### Setting the pressure to hit a target maximum zone-centre phonon frequency without LO shift for Al2SbP (R3m)

The question was which pressure brings the maximum zone-centre phonon frequency without LO shift of Al2SbP (R3m) to 425 cm⁻¹, give or take 1 cm⁻¹. I answered it with MACE-MPA-0 runs in MACE 0.3.16. We can only run it at 0, 0.5, 1 and 2 GPa.

I began with a run at 0 GPa. It came out at 408 cm⁻¹.

My first run was at an end of the range. The value came out too low. That leaves settings on one side only, so I moved to 1 GPa. It gives 416 cm⁻¹.

A straight line through the last two runs reaches the target at about 2.12 GPa. The nearest available setting is 2 GPa. It gave 425 cm⁻¹.

This lies within the tolerance of the target. The search took three runs.

All runs are in the table below, first to last.

```
pressure (GPa)  max. phonon at Γ, no LO shift (cm⁻¹)
0                                                408
1                                                416
2                                                425
```